This search seeks the biaxial strain in the (001) plane for which the mean nearest-neighbour distance of ZrHfTi2Si8 (Amm2) equals 2.5645 Å within 0.0040 Å. All runs are r2SCAN calculations in VASP. Only the settings -2, -1, 0, +1 and +2 % are available for calculation.

Run 1 is at 0 % and gives 2.5239 Å.
The search has so far given a value that is too low. We used the fact that stretching a crystal usually moves its atoms apart to choose the next setting. That setting is +2 %. The result is 2.5625 Å.
This result matches the target of 2.5645 Å within the tolerance. The search ends here, after two runs.